## Finding a crystal with a given Debye temperature among crystals that contain platinum

This page records a search among 12 crystals that contain platinum for a Debye temperature of 277.72 K, with a tolerance of 8.00 K. Each candidate is calculated in turn with MACE-MPA-0 in MACE. The volume per atom of each candidate is already known from earlier calculations and is listed below.

<table>
<tr><th>candidate</th><th>volume per atom (Å³)</th></tr>
<tr><td>Al2CoPt (Heusler)</td><td>13.1</td></tr>
<tr><td>Co5NiPt2 (Immm)</td><td>12.4</td></tr>
<tr><td>CoPt3Si8 (Pmmm)</td><td>15.5</td></tr>
<tr><td>MnCo5NiPt (Immm)</td><td>11.9</td></tr>
<tr><td>CoNiPtSi6 (Imm2)</td><td>14.2</td></tr>
<tr><td>Zn3Pt (P-6m2)</td><td>14.9</td></tr>
<tr><td>V5Ni4Pt4Ge3 (Pm)</td><td>13.6</td></tr>
<tr><td>Fe12PdPt3 (I4/mmm)</td><td>13.1</td></tr>
<tr><td>Co2PtRh (P3m1)</td><td>13.3</td></tr>
<tr><td>ScPt5 (P6/mmm)</td><td>17.9</td></tr>
<tr><td>PtSe2 (Pa-3)</td><td>20.0</td></tr>
<tr><td>CoCu2Pt (Pmmm)</td><td>12.8</td></tr>
</table>

In earlier work on crystals that contain platinum, the Debye temperature has generally been lower where the volume per atom is larger, so we pick candidates with that in mind.

The first candidate is Zn3Pt, and its Debye temperature comes out as 243.63 K. Too low, then, so we look for a smaller volume per atom and pick V5Ni4Pt4Ge3 (13.6 Å³). The result is 278.91 K. This is the crystal we were looking for, so the search ends here.